**The transverse speed of sound of crystals of space group Pm-3m that contain oxygen: looking for a target value**

Which of 8 crystals of space group Pm-3m that contain oxygen has a transverse speed of sound of 2.13 km/s, within 0.05 km/s? To find out, the transverse speed of sound was calculated for one candidate after another with PET-OMat-S in UPET 0.3.1.

For each of the candidates, the volume per atom is known from previous calculations. These values are given below.

```
candidate  volume per atom (Å³)
SrCd3O4                   14.65
SrCo3O4                   12.12
Fe3NiO4                   10.35
TiO                       11.25
CdSn3O4                   15.98
MgZn3O4                   10.09
SbO                       16.95
Cd3CoO4                   12.90
```

Among crystals of space group Pm-3m that contain oxygen, previous results show that the transverse speed of sound is mostly lower where the volume per atom is larger, so the choice was guided by the volume per atom.

For the first candidate, MgZn3O4, the transverse speed of sound is 3.48 km/s. The value is above the target, so the next candidate has a larger volume per atom. This is Cd3CoO4 (12.90 Å³), which gives 2.46 km/s. As this is too high, a crystal with a larger volume per atom was needed, and SrCd3O4, at 14.65 Å³, gives 2.67 km/s. SrCd3O4 gives a result further from the target, which goes against the rule of thumb and shows that the volume per atom is not all that counts. The search continues below. Since the result is too high, I moved to CdSn3O4, whose volume per atom is larger at 15.98 Å³, and this gives 2.13 km/s. The result is within the tolerance of the target, which means this is the crystal being looked for. The search took four runs.